# Search among crystals that contain tungsten for a target volume per atom

Among 11 crystals that contain tungsten, a crystal with a volume per atom of 13.561 Å³, within 0.200 Å³, is sought. Each volume per atom comes from a MACE-MPA-0 calculation in MACE, done one candidate after another.

Known values of mean atomic mass for all candidates are as follows.

```
candidate   structure  mean atomic mass (u)
VWCN             P3m1                 65.20
Ti3W3C2N4        P3m1                 64.60
W3Si5Ge            C2                 84.95
TiWMoSi3         Amm2                 68.65
Ti3WC4          Pm-3m                 46.94
ZrHf3WMoN6         R3                 82.54
TaW3Si4Ge4         Cm                 94.61
CoW         CsCl type                121.39
TaNbW2Mo2        Amm2                138.91
Ti6TaWC8         P2/m                 46.75
WSiGe            Fmm2                 94.85
```

Earlier results for crystals that contain tungsten show that those with a higher mean atomic mass mostly have a larger volume per atom, and this guides the choice.

First, WSiGe is calculated, giving 14.368 Å³.

W3Si5Ge follows, as its mean atomic mass of 84.95 u is lower and the last result was too high. The result is 13.657 Å³.

Here the result falls within the tolerance, identifying this crystal as the one looked for.